Aim: among 10 crystals of space group Fm-3m, find one with a density of 4.1 g/cm³, within 0.2 g/cm³. Candidates are calculated one by one with BEEF-vdW in VASP 6.6.1. Known in advance for every candidate is its mean atomic mass, given here.

| candidate | mean atomic mass (u) |
|---|---|
| Pd3Sn | 109.49 |
| Mg2NbAlO6 | 26.45 |
| ScTaSn2O6 | 55.93 |
| ScTaPb2O6 | 73.63 |
| Ca2ScTaO6 | 40.21 |
| Sr2NbAlO6 | 39.11 |
| Ca2NbAlO6 | 29.60 |
| NbAlPb2O6 | 63.03 |
| K2TaNbO6 | 44.80 |
| Ca6SiGeO2 | 37.32 |

For crystals of space group Fm-3m, earlier results link a higher mean atomic mass with a higher density in most cases. That trend steers the choice of candidate.

1. K2TaNbO6 is calculated first and gives 5.7 g/cm³.
2. Since the value is too high, Ca2NbAlO6 is chosen for its lower mean atomic mass of 29.60 u. Its result is 4.2 g/cm³.

This is the crystal in question, and the search ends.